For InAgBi2 (Immm), the biaxial strain in the (001) plane is sought at which its Fermi velocity comes to 8.85 ×10⁵ m/s, within 0.05 ×10⁵ m/s, by means of PBE calculations performed with GPAW. Calculations are available only at -2, -1, 0, +1 and +2 %, so the answer can be given only in terms of these settings.

The search begins at 0 %, where the calculation yields 8.58 ×10⁵ m/s. Since the result is too low and the direction of change is not yet known, a second run is carried out at +1 %, which yields 8.30 ×10⁵ m/s. From a straight line through the last two results, the target should be reached at about -1.0 %, and the run at the nearest available setting, -1 %, yields 8.86 ×10⁵ m/s. The result is thus within the tolerance, which concludes the search after three runs.